CHGNet 0.3.0 calculations with the chgnet package locate the strain along [010] under uniaxial stress giving Co2SiGe (P2_1) a transverse strain of 0.407 % (tolerance 0.040 %). Calculations are available only at -1, -0.5, +0.5 and +1 %.

The first run, at +1 %, gives −0.451 %.

The current value is too low, and a crystal that is stretched in one direction usually shrinks across it. The search therefore moves to −0.5 %, with 0.209 %.

A linear estimate from the last two runs points to about −0.95 %. We run the nearest setting, −1 %, and obtain 0.432 %.

The result lies within tolerance, so the search stops after three runs.